## The pressure that gives ZrO2 (fluorite) a chosen volume per atom

The target is a volume per atom of 11.06 Å³ for ZrO2 (fluorite), within 0.01 Å³. The setting to vary is pressure. Each run uses PBE in VASP 6.6.1. The settings at which a calculation may be performed are restricted to 0, 1.5, 3 and 6 GPa.

A first calculation at 0 GPa gives 11.17 Å³.

So far the result was too high. It is known that pressure lowers the volume per atom. That pointed to 3 GPa as the next setting. The run gave 11.04 Å³.

The results at 0 GPa and 3 GPa bracket the target. A run at 1.5 GPa lies in between. It gives 11.10 Å³.

The search ends without a match. 1.5 GPa and 3 GPa are neighbouring settings. Their results bracket 11.06 Å³. Both miss the tolerance. 3 GPa comes closest, with 11.04 Å³. Linear interpolation puts the target at about 2.5 GPa.

Here are all the runs described above. They are listed in the order they were made.

| pressure (GPa) | volume per atom (Å³) |
|---|---|
| 0 | 11.17 |
| 3 | 11.04 |
| 1.5 | 11.10 |